The task: among 8 crystals of space group P-42m that contain tin, find one whose minimum optical phonon frequency is 57.56 cm⁻¹, within 5.00 cm⁻¹. We run PET-OMat-S in UPET 0.3.1 for one crystal at a time. The table below lists the bulk modulus for every candidate, taken from earlier calculations.

| candidate | bulk modulus (GPa) |
|---|---|
| Si14SnPb | 76 |
| MgCdCu4Sn2S8 | 63 |
| CaCdCu4Sn2S8 | 60 |
| GeSnC6 | 217 |
| GeSnC14 | 285 |
| Al5Au4Sn3 | 81 |
| Si14GeSn | 81 |
| Si14SnC | 89 |

We can lean on earlier results for crystals of space group P-42m that contain tin. In those, crystals with a higher bulk modulus mostly had a higher minimum optical phonon frequency. The choice follows this trend.

We begin with CaCdCu4Sn2S8 and get 43.05 cm⁻¹. That is too low. So next we pick a crystal with a higher bulk modulus: Al5Au4Sn3, at 81 GPa. It gives 55.45 cm⁻¹. So the search ends here, after two runs. This is the crystal we wanted.